Calculations at the CHGNet 0.3.0 level in the chgnet package are used here to find at which biaxial strain in the (11-20) plane the density of Al2SbAs (R3m) equals 3.937 g/cm³, within 0.005 g/cm³. Runs are possible only at the following settings: -2, -1, 0, +1 and +2 %.

The search begins at +2 %, which gives 3.923 g/cm³. Our value at this stage is too low, and stretching a crystal usually lowers its density. The next setting is therefore +1 %, with a result of 3.940 g/cm³. This lies within the tolerance, so the search ends here. For exactly 3.937 g/cm³, the interpolated setting is about +1.18 %.